Choosing among crystals that contain gallium by maximum zone-centre phonon frequency without LO shift

The task is to find, among 13 crystals that contain gallium, one with a maximum zone-centre phonon frequency without LO shift of 812 cm⁻¹ within 20 cm⁻¹. Candidates are calculated one after another using PET-MAD-S 1.6 in UPET. For each candidate the mean nearest-neighbour distance is known from earlier work, and the values are shown below.

| candidate | mean nearest-neighbour distance (Å) |
|---|---|
| Ga5SbAs4 (Cm) | 2.47 |
| GaCuW2O8 (P2) | 1.88 |
| GaAs (rock salt) | 2.66 |
| Al2Ga2InP5 (R3m) | 2.38 |
| Ga6Bi5Sb (Cm) | 2.72 |
| Ga4In4As3P5 (P1) | 2.44 |
| Ga3In3Sb5P (Pm) | 2.63 |
| Ga3SbAsP (Imm2) | 2.46 |
| AlGa3Sb2P2 (Amm2) | 2.47 |
| Be3GaBi2P (P-6m2) | 2.39 |
| Y4GaN5 (R-3m) | 2.37 |
| K2Ga3Cd3 (R3m) | 2.96 |
| GaBiN2 (P4/mmm) | 2.37 |

To guide the choice, we rely on earlier results for crystals that contain gallium: where the mean nearest-neighbour distance is larger, the maximum zone-centre phonon frequency without LO shift is mostly lower. The first candidate is Ga6Bi5Sb, whose maximum zone-centre phonon frequency without LO shift comes out at 201 cm⁻¹. The result is below the target, so we move to a crystal with a smaller mean nearest-neighbour distance. We choose GaCuW2O8 (1.88 Å), which gives 824 cm⁻¹. This crystal meets the requirement, so no further candidates need to be checked.